Aim: a crystal among 9 crystals of three elements with a band gap of 1.671 eV, within 0.100 eV. Method: r2SCAN in VASP, one candidate at a time. I took the crystal structures from a previous relaxation with PBEsol. I use the known mean atomic mass of each candidate, given in this table:

| candidate | structure | mean atomic mass (u) |
|---|---|---|
| Cs2PbS3 | Cmcm | 94.9 |
| Sn3PbS8 | Cmmm | 68.3 |
| SiSeS | I2_12_12_1 | 46.4 |
| Mg2MnSe3 | Immm | 56.7 |
| MnSnO3 | R-3 | 44.3 |
| Sc2SeO2 | I4/mmm | 40.2 |
| Ir4Si3Ge | Pm | 115.7 |
| AlW2N | P6_3/mmc | 102.2 |
| Mg4Se3S | Cm | 45.8 |

I guide the choice by a trend seen in earlier results for crystals of three elements: those with a higher mean atomic mass mostly have a smaller band gap.

I start with SiSeS. Its band gap comes out as 2.823 eV. The last value is too high. I continue with Sn3PbS8, whose mean atomic mass of 68.3 u is higher, and get 0.000 eV. From a straight line through the previous two points, I expect the target at a mean atomic mass of roughly 55.3 u. I calculate Mg2MnSe3 (56.7 u), the nearest one left, and obtain 1.730 eV. That matches the target of 1.671 eV within the tolerance, and I stop after three runs.